We searched 12 films with (11-20) faces for an ionisation energy of 5.24 eV (within 0.05 eV). The ionisation energy of each candidate was computed in turn with PBEsol in Quantum ESPRESSO 7.5. We start from the band gap values of the candidates, which earlier calculations have already provided.

```
candidate	crystal structure	film	band gap (eV)
CdO(11-20)	wurtzite	5.4 Å	0.86
AlInBiP(11-20)	R3m	4.3 Å	1.44
AgHF2(11-20)	R-3m	7.4 Å	1.85
SiC(11-20)	wurtzite	7.7 Å, H-capped	2.90
Al2Ga3SbAs4(11-20)	R3m	8.2 Å	0.85
BaCa2S3(11-20)	P-3m1	4.1 Å	2.88
Ga2InSbP2(11-20)	P3m1	4.1 Å	1.56
Na5BrCl4(11-20)	R-3m	8.0 Å	4.06
MgCd2AsP(11-20)	P3m1	4.2 Å	0.95
AgBiPI(11-20)	R3m	8.1 Å	0.72
KTiSe2(11-20)	R3m	3.7 Å	0.25
AlGa3As2P2(11-20)	R3m	3.9 Å	1.71
```

Among films with (11-20) faces, a larger band gap has mostly gone together with a higher ionisation energy in earlier results. This trend guides which candidate we try next.

Calculating AlGa3As2P2(11-20) first, we find an ionisation energy of 5.52 eV. The value lies above the target, so we move to MgCd2AsP(11-20), whose smaller band gap of 0.95 eV should help. It gives 4.94 eV. A straight line through the last two results puts the target at a band gap of about 1.34 eV. Of the candidates left, AlInBiP(11-20) comes nearest, with 1.44 eV, and it gives 5.03 eV. This is too low, so we turn to a crystal with a larger band gap: Ga2InSbP2(11-20), whose band gap is 1.56 eV. It gives 5.35 eV. None of the candidates left untried has a band gap between 1.44 eV and 1.56 eV, which is where the results and the search rule place the crystal we want. We therefore close the search without a match. Of all the crystals computed, Ga2InSbP2(11-20) came nearest, at 5.35 eV.